### Adjusting strain along [010] under uniaxial stress to reach a chosen minimum direct gap in LiAuTe (Fddd)

The aim of this search is to find the strain along [010] under uniaxial stress at which the minimum direct gap of LiAuTe (Fddd) reaches 1.63 eV, within 0.01 eV. Each setting is checked by a calculation with LDA in SIESTA. The geometries entering the workflow had already been relaxed using PBE, not the method of the property calculations. No runs can be made between the listed settings, which are -3, -1.5, 0, +1.5 and +3 %.

At 0 %, the starting point, the result is 1.67 eV. Because the result is too high and one run cannot tell which way to go, +1.5 % is tried as a second setting, giving 1.63 eV. This meets the target within the allowed tolerance, and the search ends with two runs in total.